Using PBEsol in VASP, we look for the thickness of a film with (110) faces that brings the mean nearest-neighbour distance of InN (zinc blende) to 2.1036 Å, allowing a tolerance of 0.0040 Å. Calculations are available only at the following settings: 3.5, 7.1, 10.6 and 14.1 Å.

We begin at 3.5 Å, where the calculation yields 2.0491 Å. Starting from an end setting, the search obtained a value below the target, so only settings on the opposite side remain under consideration. Of these, 10.6 Å is taken next and gives 2.1199 Å. The runs at 3.5 Å and 10.6 Å enclose the target. A calculation at 7.1 Å, between them, gives 2.1041 Å. The value falls within the tolerance, and the search stops here, having used three runs.